Density of crystals that contain copper: search for a target value

Among 10 crystals that contain copper, one with a density of 3.597 g/cm³ (tolerance 0.090 g/cm³) is sought. Each candidate is calculated in turn at the LDA+U level in VASP. The table below gives the mean atomic mass for each candidate.

```
candidate	mean atomic mass (u)
Al2CuAsTe2 (I-4m2)	75
AlCuS2 (R-3m)	39
LaAlCu2O4 (C2/m)	45
Al2GaCu3S6 (C2/m)	42
GaCuS2 (R-3m)	49
CdCuAgSnSe4 (I-4)	90
Cu2WSe2S2 (Fmm2)	76
Al2CuAsSe2 (I-4m2)	58
AlGa2Cu3S6 (C2/m)	46
CuAgHgSnSe4 (I-4)	101
```

The selection uses a trend from earlier results for crystals that contain copper: where the mean atomic mass is higher, the density is mostly higher.

LaAlCu2O4 is calculated first and gives 5.605 g/cm³. Too high. Moving to a lower mean atomic mass, the next run is AlCuS2 (mean atomic mass 39 u), with a result of 3.598 g/cm³. This crystal is the one sought, and the search ends.